For HfTiPb2O6 (P4mm), we want the biaxial strain in the (100) plane at which its volume per atom equals 14.04 Å³ within 0.03 Å³. Runs with PBE in the unnamed plane-wave code settle this. The settings available for the runs were -1.5, -0.75, 0, +0.75 and +1.5 %, and no others.

Our first run is at -1.5 %, and it comes out at 13.75 Å³. The value so far is too low. Since stretching a crystal usually gives it more volume, the next setting should lie on the side that corrects this, so we try 0 %, which gives 14.04 Å³. With this result inside the tolerance, we can stop the search.